PBEsol calculations in Quantum ESPRESSO, done one candidate at a time, are used to find which of 10 films that contain beryllium has an ionisation energy within 0.070 eV of 6.378 eV. The band gap of each candidate is known from earlier calculations and is listed in the table below.

| candidate | crystal structure | film | band gap (eV) |
|---|---|---|---|
| Be2Cd3TeS4(100) | I-4m2 | 3.9 Å | 1.29 |
| NaBeAs(11-20) | P6_3/mmc | 7.6 Å | 1.58 |
| BeO(10-10) | wurtzite | 7.0 Å | 5.66 |
| BeSiP2(11-20) | R3m | 7.2 Å | 0.45 |
| ZnBe3O4(110) | Amm2 | 6.4 Å | 2.52 |
| Zn3BeSeS3(11-20) | R3m | 9.4 Å | 2.40 |
| BeSe(110) | zinc blende | 3.6 Å | 3.34 |
| Zn2BeS3(11-20) | P3m1 | 3.7 Å | 3.39 |
| Be3Si3AsP5(11-20) | – | 11 Å, As at the surface | 0.17 |
| Mg2Be4P3N(010) | Cm | 7.0 Å | 1.40 |

Earlier results for films that contain beryllium show that those with a larger band gap mostly have a higher ionisation energy, and we use this to guide the choice.

First, Be2Cd3TeS4(100) is calculated, with a result of 4.432 eV.

The value is too low. Zn2BeS3(11-20), whose band gap is larger at 3.39 eV, comes next and gives 6.376 eV.

That is within the tolerance, so the search ends with this crystal.